Search among crystals of two elements for a set minimum optical phonon frequency

Which of 8 crystals of two elements has a minimum optical phonon frequency of 295.7 cm⁻¹, to within 9.0 cm⁻¹? Each candidate is calculated in turn with PBEsol+D3(BJ) in SIESTA.

The candidates and their volume per atom, taken from earlier calculations, are shown below.

| candidate | volume per atom (Å³) |
|---|---|
| Bi3Sb (R3m) | 32.204 |
| Na2S (antifluorite) | 21.958 |
| AlAs (wurtzite) | 22.695 |
| K2S (antifluorite) | 31.294 |
| Li2S (antifluorite) | 14.615 |
| Sb2Te3 (R-3m) | 30.602 |
| InP (wurtzite) | 25.154 |
| Mg2Si (antifluorite) | 20.692 |

Earlier results for crystals of two elements show that those with a larger volume per atom mostly have a lower minimum optical phonon frequency, which guides the choice of candidate.

1. The first calculation, for Bi3Sb, gives a minimum optical phonon frequency of 58.8 cm⁻¹.
2. As the result is too low, the search moves to a smaller volume per atom, choosing Mg2Si (20.692 Å³). This gives 289.7 cm⁻¹.

With 289.7 cm⁻¹, Mg2Si meets the target of 295.7 cm⁻¹. This required two runs in all.